Which of 11 crystals of space group R3 that contain oxygen had a maximum zone-centre phonon frequency without LO shift of 613.9 cm⁻¹, within 4.0 cm⁻¹? We calculated one candidate after another with PBE in the unnamed plane-wave code.

Earlier calculations had given the volume per atom for every candidate, as listed below.

| candidate | volume per atom (Å³) |
|---|---|
| Ti2ZnGeO6 | 11.373 |
| MnBiO3 | 12.562 |
| ScAlIn2O6 | 11.682 |
| AlGaIn2O6 | 11.219 |
| Mg2TiSiO6 | 9.754 |
| Mg2HfSiO6 | 10.275 |
| Mg2ZrSiO6 | 10.255 |
| LuGa3O6 | 10.973 |
| ScAl2GaO6 | 9.846 |
| LiV2HO6 | 8.990 |
| LuSc2AlO6 | 11.553 |

The choice was guided by earlier results for crystals of space group R3 that contain oxygen: a larger volume per atom mostly went with a lower maximum zone-centre phonon frequency without LO shift.

The maximum zone-centre phonon frequency without LO shift of Ti2ZnGeO6, the first candidate, was 647.3 cm⁻¹.

The value exceeded the target, so we moved to a larger volume per atom and took LuSc2AlO6 (11.553 Å³), which gave 632.0 cm⁻¹.

Since the result was too high, we chose ScAlIn2O6, with a larger volume per atom of 11.682 Å³. It gave 612.3 cm⁻¹.

That matched the target of 613.9 cm⁻¹, so the search stopped after three runs.